To find the biaxial strain in the (0001) plane that brings the strain normal to the plane of MgGeN2 (R-3m) to 0.474 % within 0.050 %, a series of PBEsol calculations was run in VASP. Calculations are, however, available only at -2, -1, +1 and +2 %, so the answer must be drawn from these settings alone.

Starting at +2 %, one obtains -0.504 %. -1 % is the setting taken next. The reasoning is straightforward: the value is at present too low, and a crystal that is stretched in a plane usually gets thinner across it. At -1 % the calculation gives 0.252 %.

On a linear estimate, the target should be met at approximately -1.9 %. The closest setting on offer is -2 %, and there the result is 0.507 %. As this is within the tolerance of the target, the search is complete, having required three runs in all.

All the runs discussed in this section are collected below, in order of execution.

```
strain (%)  normal strain (%)
2                      -0.504
-1                      0.252
-2                      0.507
```